This page tracks a search through 14 films that contain iridium for a surface energy of 1.457 J/m² within 0.050 J/m², with each candidate calculated separately in SevenNet 0.13.0 at the SevenNet-0 level. Below is the mean nearest-neighbour distance of every candidate as obtained in earlier calculations.

| candidate | crystal structure | film | mean nearest-neighbour distance (Å) |
|---|---|---|---|
| RhIrO4(100) | Cmmm | 12.8 Å | 1.958 |
| NiIrSi2(110) | Pmc2_1 | 8.7 Å | 2.326 |
| Ba2IrO4(100) | I4/mmm | 4.0 Å | 2.188 |
| PtIrGe2(100) | Pmn2_1 | 5.5 Å | 2.439 |
| IrRuO4(010) | Cmmm | 12.6 Å | 1.947 |
| PtIrO4(100) | P-42_1m | 4.6 Å | 1.936 |
| Pt4Ir(001) | I4/m | 5.9 Å | 2.753 |
| HfCoIrSi2(110) | Cmme | 4.8 Å | 2.359 |
| Au2PtIr(11-20) | P-6m2 | 8.3 Å | 2.658 |
| AlIr(110) | CsCl type | 4.2 Å | 2.489 |
| YIr(110) | CsCl type | 19.1 Å | 2.936 |
| Co3Ir(110) | Cmc2_1 | 13.1 Å | 2.475 |
| HfIrSi2(100) | Pmn2_1 | 6.1 Å | 2.500 |
| LaIrSi3(100) | I4mm | 6.4 Å | 2.536 |

Among films that contain iridium, a larger mean nearest-neighbour distance has mostly gone together with a higher surface energy in earlier results. We use this to choose the next candidate.

For NiIrSi2(110), the first candidate, the calculation yields 0.981 J/m². Because the result is too low, we choose Au2PtIr(11-20) next, whose mean nearest-neighbour distance of 2.658 Å is larger. Its value is 1.479 J/m². This crystal meets the tolerance, and the search closes after two runs.